## Choosing the share of Ag replaced by Na that gives Ag2GeS3 (Cmc2_1) a target mean nearest-neighbour distance

This search seeks the share of Ag replaced by Na for which the mean nearest-neighbour distance of Ag2GeS3 (Cmc2_1) equals 2.351 Å within 0.004 Å. All runs are MACE-MPA-0 calculations in MACE 0.3.16. Only the settings 0, 25, 50, 75 and 100 % are available for calculation.

At 75 %, the first run yields 2.389 Å.

The value is too high. The direction is not yet known, so a further run is made at 25 %. It yields 2.349 Å.

This result matches the target of 2.351 Å within the tolerance. The search ends here, after two runs.